The question is which of 12 crystals of space group R3m has a formation energy of -0.34 eV/atom, within 0.03 eV/atom. The formation energy is calculated with MACE-MPA-0+D3(BJ) in MACE, one candidate at a time. The following table collects the mean nearest-neighbour distance of each candidate from earlier calculations.

```
candidate     mean nearest-neighbour distance (Å)
ZnSiN2                                       1.78
In5SbAs4                                     2.67
MgZn3CdSe5                                   2.49
In3TlCdAs4Se                                 2.64
MgZn3CdTe5                                   2.68
MgAlInO4                                     1.95
GaInSeS                                      2.51
MgGeN2                                       1.89
MgZn3CdS5                                    2.36
Hg2Pb3SeS4                                   2.88
Bi4Te3O3                                     2.69
Bi4Te3Se3                                    3.02
```

Among crystals of space group R3m, a larger mean nearest-neighbour distance mostly goes with a higher formation energy, according to earlier results. The search uses this trend to pick the next candidate. First, Bi4Te3O3 is calculated, giving a formation energy of -0.64 eV/atom. The next candidate, Hg2Pb3SeS4, has a larger mean nearest-neighbour distance of 2.88 Å, chosen because the last result was too low. Its result is -0.41 eV/atom. A straight line through the last two results puts the target at a mean nearest-neighbour distance of about 2.94 Å. Of the remaining candidates, Bi4Te3Se3 comes nearest with 3.02 Å and gives -0.36 eV/atom. This crystal meets the target of -0.34 eV/atom, so the search ends after three runs.